**Biaxial strain in the (001) plane as a control on the density of ZrSO (P4/nmm)**

We ask at which biaxial strain in the (001) plane the density of ZrSO (P4/nmm) reaches 5.94 g/cm³, within 0.01 g/cm³, and answer this with LDA calculations in CP2K. Calculations are available only at the following settings: -1, 0, +1 and +2 %.

A first calculation at 0 % gives a value of 5.87 g/cm³. The current value is too low, and the physics offers a clear guide here: stretching a crystal usually lowers its density. Following this, the search turns to -1 %, where the value is 5.95 g/cm³. That result is close enough to the target, so no further runs are needed. In total the search took two runs. An interpolation between the runs places the exact value of 5.94 g/cm³ near -0.88 %.